Target mean nearest-neighbour distance for AlRu (CsCl type): a scan over biaxial strain in the (111) plane

We seek the biaxial strain in the (111) plane for which the mean nearest-neighbour distance of AlRu (CsCl type) equals 2.552 Å within 0.002 Å. The calculations are done with r2SCAN using the unnamed plane-wave code. Only the settings -2.25, -1.5, -0.75 and 0 % were available for the runs.

The first run, at 0 %, gives 2.582 Å. The value obtained so far is too high. Since stretching a crystal usually moves its atoms apart, the search moves to -1.5 %. This run gives 2.551 Å. The result is within the tolerance. No further runs are needed. An interpolation between the runs places an exact value of 2.552 Å near -1.452 %.